**Matching a target refractive index within a set of crystals that contain tantalum**

The task is to identify, among 12 crystals that contain tantalum, a crystal whose refractive index equals 2.04 within 0.02. Calculations are performed with r2SCAN in the unnamed plane-wave code for one candidate at a time. Earlier calculations provide the minimum direct gap for every candidate, and these values are collected in the table below.

```
candidate   structure  minimum direct gap (eV)
Ca3Ta2O8         R-3m                      4.8
TaNbBi2O8          P2                      2.7
NaTaO3            R3c                      3.4
Sr3Ta2O8         R-3m                      4.9
LiTa2AgO6          R3                      2.8
TaNbIn2O8          P2                      4.1
Ca2LaTaO6        C2/m                      4.2
Ba2ScTaO6       Fm-3m                      3.6
LaMg2TaO6        C2/m                      3.8
LiTaCu2Te4      P-42m                      1.6
K2TaNbO6        Fm-3m                      2.2
LiTaCu2S4       P-42m                      2.4
```

Since earlier results for crystals that contain tantalum show a lower refractive index mostly accompanying a larger minimum direct gap, this relation serves as a guide in the search.

1. We begin with Ba2ScTaO6, and the calculation gives 2.13.
2. Since the result lies above the target, we turn to a crystal with a larger minimum direct gap, namely TaNbIn2O8 at 4.1 eV. It gives 2.16.
3. Against the expectation, the value for TaNbIn2O8 lies further from the target, which shows that the minimum direct gap does not determine the outcome by itself. We proceed with the search. Because the last result is too high, we move to Ca3Ta2O8, whose minimum direct gap of 4.8 eV is larger. The calculation yields 1.85.
4. By a straight line through the last two results, the target lies near a minimum direct gap of 4.4 eV. Ca2LaTaO6 comes closest among the rest (4.2 eV) and gives 2.03.

The calculation for Ca2LaTaO6 gives 2.03, which is within the tolerance, so the search is complete after four runs.